## Searching crystals of space group P4_32_12 for a target band gap

Which of 9 crystals of space group P4_32_12 has a band gap of 1.28 eV, within 0.10 eV? The band gap is calculated with PBEsol in GPAW, one candidate at a time. Here are the volumes per atom of all candidates, taken from earlier calculations.

```
candidate	volume per atom (Å³)
Ba3Ge2	33.23
HgP2	22.77
ZnP2	19.37
CdP2	22.77
Ba3Sn2	38.30
GeO2	14.75
C	5.53
Ba3Pb2	39.69
Ba3Si2	32.42
```

For crystals of space group P4_32_12, earlier results suggest that volume per atom and band gap move in opposite directions: a larger volume per atom usually means a smaller band gap. This is how the candidates are chosen. First calculated: Ba3Sn2, giving 0.41 eV. Since the value lies below the target, we take Ba3Si2, whose volume per atom is smaller at 32.42 Å³. Its result is 0.37 eV. For Ba3Si2 the value went the wrong way. This shows that volume per atom is only a rough guide, and the search continues. Since the value lies below the target, we take HgP2, whose volume per atom is smaller at 22.77 Å³. Its result is 1.14 eV. The linear estimate from the last two results is a volume per atom of about 21.02 Å³. The closest remaining candidate is ZnP2 (19.37 Å³). It gives 1.32 eV. That matches the target 1.28 eV within the tolerance, and the search ends after four runs.